# Searching films that contain oxygen for a target minimum direct gap

Target: a minimum direct gap of 2.17 eV, tolerance 0.10 eV, among 12 films that contain oxygen. The calculations use PBE in GPAW and treat one candidate at a time. The mean nearest-neighbour distance of each candidate is known from earlier calculations and appears below.

```
candidate       crystal structure                    film  mean nearest-neighbour distance (Å)
SiO2(110)                     I-4                   6.3 Å                                 1.60
GeO2(0001)                 P3_121                  13.4 Å                                 1.77
TiO2(110)                I4_1/amd                   6.7 Å                                 1.86
HfSiO4(110)              I4_1/amd                   4.7 Å                                 1.75
MgSiO3(11-20)                 R3c                   7.3 Å                                 1.74
Si2SO3(0001)                    –   7 Å, S at the surface                                 1.69
Zr3Sn2O10(100)                  –  9 Å, Sn at the surface                                 2.08
HfSnO4(001)                  P2/c                  10.6 Å                                 2.07
Mg2ZnO3(001)                 Immm                   4.5 Å                                 2.10
YNbO4(001)                   P2/c                   8.0 Å                                 1.94
KClO3(100)                   Pnma                  20.7 Å                                 1.79
Cu2O(111)                   Pn-3m                   7.5 Å                                 1.87
```

In films that contain oxygen, a larger mean nearest-neighbour distance usually comes with a smaller minimum direct gap, according to earlier results. The search relies on this.

The first calculation treats MgSiO3(11-20) and yields 3.58 eV. The value is too high. Next comes TiO2(110), with a larger mean nearest-neighbour distance of 1.86 Å, and it gives 2.21 eV. This is the crystal sought. The search takes two runs in all.